This part of the data set looks for a crystal among 9 crystals that contain tantalum whose density is 6.3 g/cm³, to within 0.2 g/cm³. Candidates are calculated one after the other with MACE-MPA-0 in MACE.

The table below gives the mean atomic mass of each candidate, which was already known before the search began.

```
candidate   structure  mean atomic mass (u)
TaW3Si8          Cmmm                    80
Sr3Ta2NbO9      P-3m1                    57
K3TaNb2O9        P4mm                    42
HfTa3N4         P-6m2                    97
LaTiTaO6         P312                    52
TaNb3           Fm-3m                   115
HfTaSi2Ge2         C2                    93
Ta3Nb5N8         P3m1                    70
TaNb2Co8Mo      P-4m2                    78
```

Earlier results for crystals that contain tantalum show that those with a higher mean atomic mass mostly have a higher density, and this guided the choice of candidates.

The first candidate is TaNb3, which gives 10.4 g/cm³. That result is too high, so the next candidate is a crystal with a lower mean atomic mass: TaW3Si8, whose mean atomic mass is 80 u. It gives 9.7 g/cm³. The result is too high. A crystal with a lower mean atomic mass is chosen next, namely LaTiTaO6, with 52 u, and the calculation gives 6.2 g/cm³. This crystal is the one that was looked for, and the search stopped here.